### The strain along [0001] under uniaxial stress that gives GaInP2 (P3m1) a chosen transverse strain

The question here is at which strain along [0001] under uniaxial stress the transverse strain of GaInP2 (P3m1) reaches -0.22 %, within 0.02 %. It is answered with PBEsol calculations in Quantum ESPRESSO. Calculations for this entry are available only at -1, -0.5, +0.5 and +1 %.

At -0.5 %, the starting point, the calculation yields 0.11 %. Given that a crystal that is stretched in one direction usually shrinks across it, a result that is too high calls for a move toward +0.5 %. The run there gives -0.11 %.

A linear estimate from the last two results puts the target near +1.00 %, so the next run is at +1 %, the closest setting available, and gives -0.21 %. This meets the target of -0.22 % within the tolerance, and the search is complete.

The runs described above are listed in the table below in the order in which they were made.

| strain (%) | transverse strain (%) |
|---|---|
| -0.5 | 0.11 |
| 0.5 | -0.11 |
| 1 | -0.21 |